Searching among crystals that contain cadmium for a target band gap

We have 9 crystals that contain cadmium and want one with a band gap of 0.42 eV, give or take 0.04 eV. The band gap is calculated with PBE, using Quantum ESPRESSO 7.5, for one crystal at a time. Keep in mind that the structures were not relaxed with the same method: the relaxation was done with PBEsol. The table below lists the mean atomic mass of each candidate, which is already known.

\begin{tabular}{lrr}
\hline
candidate & structure & mean atomic mass (u) \\
\hline
CdCu2SiSe4 & I-4 & 72.93 \\
Sc2CdO4 & spinel & 38.05 \\
ZnCdTeSe & R3m & 96.09 \\
Zn3CdTe4 & P-43m & 102.37 \\
CdHgS2 & R3m & 94.28 \\
ZnCdAs4 & F222 & 79.58 \\
Mg3Cd2O5 & I4/mmm & 37.77 \\
MgCdO2 & P3m1 & 42.18 \\
CdHgTeSe & P3m1 & 129.89 \\
\hline
\end{tabular}

Earlier results for crystals that contain cadmium show that those with a higher mean atomic mass mostly have a smaller band gap. We use this to guide the choice.

1. We begin with CdCu2SiSe4, which gives 0.47 eV.
2. Since we are above the target, we move to a higher mean atomic mass. The candidate is ZnCdAs4 (79.58 u), and it gives 0.40 eV.

With 0.40 eV, ZnCdAs4 is within range of 0.42 eV. The search took two runs.